# Searching crystals of space group I-42m for a given formation energy

The question is which of 12 crystals of space group I-42m reaches a formation energy of -0.9717 eV/atom, give or take 0.1000 eV/atom. Each candidate gets its own SevenNet-0 calculation in SevenNet 0.13.0. For each candidate, the mean nearest-neighbour distance is already known from earlier calculations, as shown in the table.

```
candidate,mean nearest-neighbour distance (Å)
SrZrAl2O6,2.00
BaCaTi2O6,2.12
SrTiAl2O6,1.98
SrZr2PbO6,2.23
Na3NbO8,1.78
Ba3Sr3Pb2SO,2.92
KScTi2O6,2.06
SrHfAl2O6,1.99
TiZnCu2Se4,2.44
BaHf2SnO6,2.23
FeCu2SnS4,2.32
BaZrAl2Se6,2.66
```

Looking at earlier results for crystals of space group I-42m, we see that a larger mean nearest-neighbour distance usually comes with a higher formation energy. That tells us where to look.

The first candidate is KScTi2O6, which gives -2.9134 eV/atom.

Since the result is below the target, we pick BaZrAl2Se6 with its larger mean nearest-neighbour distance of 2.66 Å. That gives -1.0149 eV/atom.

This crystal fits, and the search ends after two runs.